## Search over thickness of a film with (11-20) faces for a target mean nearest-neighbour distance of TaNbN2 (P-6m2)

It is to be determined at which thickness of a film with (11-20) faces the mean nearest-neighbour distance of TaNbN2 (P-6m2) is 2.1309 Å, with a tolerance of 0.0040 Å. PET-MAD-S 1.6 calculations in UPET 0.3.1 are used for this. The runs are limited to 4.4, 5.9, 7.4 and 8.9 Å, and no other settings can be calculated.

A first run was made at 4.4 Å, giving 2.0504 Å. The first run was made at an end of the available range, and the value obtained was too low. Only settings on one side therefore remain, and 7.4 Å is used next. A value of 2.1175 Å is obtained. Since the last step moved in the right direction but fell short, a run further on, at 8.9 Å, was made and gave 2.1299 Å. This agrees with the target of 2.1309 Å within the tolerance. The search is therefore completed, after three runs.